Using MACE-MPA-0 in MACE 0.3.16, I searched for the strain along [0001] under uniaxial stress at which VCo2MoP4 (P-6m2) has a density of 6.36 g/cm³, with a tolerance of 0.01 g/cm³. Only a fixed set of settings was available for the calculations, namely -1.5, 0, +1.5 and +3 %, so the answer has to be one of these.

The first run, at 0 %, gives 6.40 g/cm³. It is known that stretching a crystal usually lowers its density. As the result up to this point was too high, this pointed towards +3 %, which gave 6.32 g/cm³. A linear estimate based on the last two runs gives about +1.5 %. The nearest available setting is +1.5 %, and there the result is 6.36 g/cm³. This lies close enough to the target of 6.36 g/cm³, and the search was therefore stopped after three runs.